For 10 crystals that contain selenium I look for a maximum zone-centre phonon frequency without LO shift of 359 cm⁻¹, allowing 6 cm⁻¹. The maximum zone-centre phonon frequency without LO shift is calculated in CP2K with optB88-vdW, one candidate after another. I list the volume per atom of each candidate as found in earlier calculations.

| candidate | volume per atom (Å³) |
|---|---|
| Hf4TeSe7 (Cm) | 26.63 |
| ZnCdSe2 (R3m) | 26.80 |
| Zr3HfSe8 (P-3m1) | 25.81 |
| HgCdSe2 (P3m1) | 30.63 |
| GaSe (C2/m) | 26.16 |
| PtSe2 (CdI2 type) | 21.69 |
| Al3AsSeS2 (Cm) | 21.67 |
| Pt4Se5S3 (P3m1) | 20.80 |
| Au3AsSeS2 (Cm) | 23.32 |
| WSe2 (P6_3/mmc) | 21.32 |

Among crystals that contain selenium, a larger volume per atom has mostly gone with a lower maximum zone-centre phonon frequency without LO shift in earlier results. I let this guide which candidate to try. HgCdSe2 comes first and gives 172 cm⁻¹. Since the result lies below the target, I choose a candidate with a smaller volume per atom. It is Au3AsSeS2 (23.32 Å³), and the result is 358 cm⁻¹. The search is complete after two runs, since this is the crystal sought.